What we want is the biaxial strain in the (11-20) plane at which Ag (hcp) has a density of 10.447 g/cm³, give or take 0.010 g/cm³. To find it, we run r2SCAN calculations in VASP 6.6.1. Our options for the calculation are -1.5, -0.75, 0, +0.75 and +1.5 %. Any answer has to be one of these.

We start at 0 % and get 10.313 g/cm³. Here is the reasoning. The value is too low, and stretching a crystal usually lowers its density. Following that, we pick -0.75 % and get 10.389 g/cm³. Drawing a straight line through these two points, the target falls at roughly -1.32 %. We go to -1.5 %, the closest setting we can use, and get 10.448 g/cm³. That is within the tolerance, so we stop.